# Determination of the biaxial strain in its plane required for a target minimum direct gap in GaIn3Se3S (single layer)

The minimum direct gap of GaIn3Se3S (single layer) was calculated with VASP at the r2SCAN level for several values of the biaxial strain in its plane, until a value of 2.059 eV was reached within 0.020 eV. The search is limited to the values -0.75, 0, +0.75 and +1.5 %, at which calculations can be performed.

The first calculation, performed at +0.75 %, yielded 1.816 eV. A second run at 0 % was made to determine the direction, since the first value was too low. It yielded 1.939 eV.

A linear estimate based on the last two results places the target near -0.73 %. The closest available setting is -0.75 %, at which 2.069 eV was obtained. The target of 2.059 eV is thus met within the tolerance, and the search was concluded after three runs.